I looked among 11 crystals of space group Pm that contain sulfur for an effective hole mass of 0.181 mₑ, within 0.040 mₑ. The effective hole mass was calculated for one candidate after another, with rVV10 in the unnamed code. The following table shows, for every candidate, the band gap known from earlier calculations.

| candidate | band gap (eV) |
|---|---|
| Th2Se3S3 | 1.347 |
| Mo2SeS3 | 0.786 |
| Bi4Se3S3 | 1.049 |
| Ge4Te3S | 0.386 |
| InBiTeS2 | 0.465 |
| Al4Si4TeS3 | 1.270 |
| Ge4SeS3 | 1.166 |
| WMo3S12 | 0.654 |
| Bi4Te2SeS3 | 0.772 |
| Pt2Sn2Se5S3 | 0.409 |
| Pb4Te2SeS | 0.535 |

Among crystals of space group Pm that contain sulfur, earlier results show that those with a larger band gap mostly have a larger effective hole mass. I used this to guide the choice. A first run for Mo2SeS3 gives 0.808 mₑ. That is too high, so I turned next to a crystal with a smaller band gap: Pt2Sn2Se5S3, whose band gap is 0.409 eV. It gives 0.370 mₑ. The result lies above the target, so the next candidate was Ge4Te3S, with a smaller band gap of 0.386 eV. Its result is 0.170 mₑ. This crystal is the one I was looking for.